# Selecting from crystals that contain oxygen a crystal with a required density

Which of 12 crystals that contain oxygen has a density of 6.24 g/cm³, within 0.10 g/cm³? To find out, the density was calculated for one candidate after another with HSE06 in VASP 6.6.1. The mean atomic mass was already available for all the candidates and is listed below.

| candidate | mean atomic mass (u) |
|---|---|
| ZrHfTi2O8 (Cmmm) | 41.1 |
| BaNbNO2 (P4mm) | 55.2 |
| NbAlO4 (P2_12_12) | 30.6 |
| LaYSi2O7 (C2/m) | 36.0 |
| SiPb6O8 (F-43m) | 93.3 |
| Cs2Ge2O3 (R-3m) | 65.6 |
| ZnGeO3 (Amm2) | 37.2 |
| SrSnO3 (Imma) | 50.9 |
| LaAgO2 (P6_3/mmc) | 69.7 |
| Ba2TiPbO6 (Fm-3m) | 62.6 |
| NaSr2AuO4 (P4/mmm) | 57.4 |
| CaGe2O5 (C2/c) | 33.2 |

Earlier results for crystals that contain oxygen show that those with a higher mean atomic mass mostly have a higher density, and this was used to guide the choice of candidates.

The search started with NaSr2AuO4, giving a density of 6.43 g/cm³.

The value is above the target, so the next candidate has a lower mean atomic mass. This is BaNbNO2 (55.2 u), which gives 6.30 g/cm³.

This is close enough to 6.24 g/cm³ to meet the tolerance, so this crystal is the one that was wanted.